Among 10 crystals of space group Cmmm that contain ruthenium, one with a density of 10.000 g/cm³, within 0.200 g/cm³, is sought. Candidates are calculated one at a time with MACE-MPA-0 in MACE 0.3.16.

The mean atomic mass of each candidate is already known:

```
candidate   mean atomic mass (u)
NbRu                        97.0
Fe5Pt2Ru                    96.3
IrRu3O8                     52.0
Al2CoCuRu2                  63.1
CoNi2Ru                     69.3
Ca4TiRuO8                   31.2
PtRuO4                      60.0
Lu2Co5RuB4                  65.7
Co3Ru                       69.5
TaRu                       141.0
```

Among crystals of space group Cmmm that contain ruthenium, a higher mean atomic mass mostly goes with a higher density, according to earlier results. The choice of candidate follows this.

1. The search starts with Ca4TiRuO8, which gives 4.045 g/cm³.
2. The value falls short, so the next candidate has a higher mean atomic mass: NbRu (97.0 u), giving 10.034 g/cm³.

Its result matches the target of 10.000 g/cm³ within the tolerance, and the search stops after two runs.